To find where the density of K2AgSbCl6 (Fm-3m) comes to 3.328 g/cm³, within 0.020 g/cm³, we vary the pressure and calculate each setting with PBEsol in VASP. We can compute the crystal only at 0, 1, 2 and 4 GPa.

The search opens at 0 GPa with a result of 3.011 g/cm³.

The current value is too low. It is known that pressure raises the density, so the search shifts to 2 GPa and finds 3.181 g/cm³.

A straight line through the last two runs reaches the target at about 3.7 GPa. The nearest available setting is 4 GPa, and it gives 3.322 g/cm³.

That is within the tolerance, so the search stops here.